For CuAgO2 (C2/m), the aim was to find the biaxial strain in the (001) plane at which the mean nearest-neighbour distance came to 1.9195 Å, to within 0.0010 Å. This was done by calculations with PBE, using Quantum ESPRESSO. Only the settings -3, -2, -1 and 0 % were open to calculation.

The value obtained in the first run, at 0 %, was 1.9395 Å. Because stretching a crystal usually moves its atoms apart, and the value up to this point was too high, −2 % was taken as the next setting. It yielded 1.9267 Å. A linear estimate from the last two runs placed the target near −3.1 %. The run was made at the nearest available setting, −3 %, and gave 1.9194 Å. Since the value was within the tolerance, the search concluded, having required three runs in all.